Which of the 11 films that contain bromine has an electron affinity of 1.9 eV, to within 0.1 eV? The electron affinity is calculated for one candidate at a time with HSE06@PBE in GPAW. Before these calculations, all structures had been relaxed with r2SCAN. The candidates and their band gap, as found in earlier calculations, are as follows.

```
candidate	crystal structure	film	band gap (eV)
CsGeBr2Cl(010)	Cm	12.0 Å	3.45
PbHBrO(100)	Pnma	3.6 Å	3.59
CaBrCl(110)	P2/m	14.2 Å	5.89
Cs2IBr(110)	P4/mmm	15.5 Å	4.57
Rb2SnBr6(111)	Fm-3m	6.1 Å	2.84
Si2Ge2Br(0001)	–	13 Å, H-capped, Br at the surface	1.07
Cs2PtBr6(110)	Fm-3m	7.5 Å	2.73
K5Br2Cl3(100)	C2/m	6.6 Å	4.44
CdBiS2Br(010)	C2/m	4.0 Å	3.32
Cs2SeBr6(111)	Fm-3m	6.2 Å	3.00
NaBrO3(001)	P2_13	13.3 Å	6.20
```

Among films that contain bromine, a larger band gap has mostly gone with a smaller electron affinity in earlier results. The search uses this to decide which candidate to try.

For the first candidate, Si2Ge2Br(0001), the result is 4.6 eV.

Too high. The next choice is K5Br2Cl3(100), whose band gap of 4.44 eV is larger, and it yields 1.9 eV.

The value is close enough to 1.9 eV, so this is the crystal required.